The task is to identify which of 12 crystals of three elements has an elastic constant C11 of 241.25 GPa, within 10.00 GPa. The elastic constant C11 is calculated with MACE-MPA-0 in MACE 0.3.16, one candidate at a time.

For each candidate, the volume per atom is available from earlier calculations. The values are as follows.

| candidate | volume per atom (Å³) |
|---|---|
| Li4HgP2 (R-3m) | 19.2 |
| Ti6SiGe2 (P-62m) | 16.0 |
| PdSiAs (half-Heusler) | 17.9 |
| Al5As4P (I-4m2) | 22.8 |
| Ti3AlC (Pm-3m) | 14.3 |
| LuNiBi (half-Heusler) | 21.9 |
| HfNiGe (half-Heusler) | 16.7 |
| Al2Os6C (P4/mmm) | 13.6 |
| Zr3Ta5C8 (R-3m) | 11.8 |
| Ga2SbAs (P-4m2) | 26.7 |
| GdAuSn (half-Heusler) | 26.1 |
| HfRhSi (P-62m) | 15.9 |

Since earlier results for crystals of three elements show a lower elastic constant C11 mostly where the volume per atom is larger, the candidates are chosen with this in view. The first candidate is Ga2SbAs, with a calculated elastic constant C11 of 92.54 GPa. The value is below the target. A smaller volume per atom is therefore sought, and LuNiBi (21.9 Å³) is calculated next, giving 168.35 GPa. A linear estimate from the last two results places the target near a volume per atom of 17.3 Å³. The nearest remaining candidate is PdSiAs, with 17.9 Å³, which yields 117.71 GPa. With PdSiAs, the result moves in the opposite direction to that suggested by the rule of thumb. The volume per atom is clearly not all that counts, and the search continues with the remaining candidates. As the result falls short of the target, the next candidate should have a smaller volume per atom. Ti3AlC, at 14.3 Å³, is chosen and yields 280.72 GPa. According to a linear estimate based on the last two results, the target corresponds to a volume per atom of about 15.2 Å³. HfRhSi, at 15.9 Å³, is the closest candidate remaining and gives 293.01 GPa. Contrary to expectation, the result for HfRhSi moves away from the target. Since the volume per atom does not account for everything, the search is continued. Since the result is too high, the search moves to a larger volume per atom. The candidate HfNiGe, whose volume per atom is 16.7 Å³, gives 235.61 GPa. This result matches the target within the tolerance, so the crystal is the one being looked for. The search required six runs.